This search aimed to find the strain along [100] under uniaxial stress that brings the volume per atom of Mg2NiO3 (Immm) to 9.583 Å³, within 0.004 Å³. All runs used MACE-MPA-0 in MACE 0.3.16. Runs were only possible at -1.5, -1, -0.5 and 0 %.

The first run, at 0 %, gave 9.611 Å³.

Because stretching a crystal usually gives it more volume and the last result was too high, the next setting followed directly: -1 %. Its run gave 9.557 Å³.

Drawing a straight line through the last two results put the target near -0.52 %. The closest setting we could use was -0.5 %. It gave 9.584 Å³.

The value was within the tolerance, so we stopped after three runs.

The runs described above are collected in the following table, in the order they were made.

| strain (%) | volume per atom (Å³) |
|---|---|
| 0 | 9.611 |
| -1 | 9.557 |
| -0.5 | 9.584 |